For BaSrTi2O6 (Pm), the minimum direct gap depends on the biaxial strain in the (001) plane. We look for the setting that gives 2.390 eV, within 0.020 eV, using PBE in VASP. Runs can only be made at -1.2, 0, +1.2 and +2.4 %.

A first calculation at 0 % gives 2.639 eV. The result is too high, but one point alone does not show the direction. A second run at +1.2 % gives 2.397 eV. We are now within the tolerance, and the search is complete.